# Selection of films with (110) faces that contain oxygen by ionisation energy

The task is to identify which of 11 films with (110) faces that contain oxygen has an ionisation energy of 6.314 eV, within 0.100 eV. The ionisation energy is calculated for one candidate at a time with HSE06 in the unnamed code.

The candidates and their band gap, as obtained in earlier calculations, are listed in the table below.

| candidate | crystal structure | film | band gap (eV) |
|---|---|---|---|
| MgSiO3(110) | Cmcm | 7.7 Å | 4.5 |
| YTaO4(110) | C2/c | 14.2 Å | 5.2 |
| NiMoO4(110) | Cmcm | 9.4 Å | 3.0 |
| Ti3Pb2O8(110) | C2/m | 16.0 Å | 3.5 |
| LaNbO4(110) | C2/c | 4.9 Å | 5.8 |
| LaTaO4(110) | Cmc2_1 | 11.4 Å | 5.6 |
| MgVO3(110) | Cmcm | 18.6 Å | 3.5 |
| AlWO4(110) | C2/m | 14.5 Å | 2.0 |
| SiO2(110) | rutile | 8.9 Å | 5.6 |
| Mn2As2O7(110) | C2/m | 15.7 Å | 3.1 |
| Mg2V2O7(110) | C2/m | 5.0 Å | 4.5 |

Earlier results for films with (110) faces that contain oxygen show that those with a larger band gap mostly have a higher ionisation energy. This guides the choice of the next candidate.

1. The first candidate is Mg2V2O7(110), whose ionisation energy comes out as 8.606 eV.
2. To lower the result, the next crystal has a smaller band gap: NiMoO4(110), at 3.0 eV. Its calculation gives 6.323 eV.

The search is therefore complete, with this crystal as the result after two runs.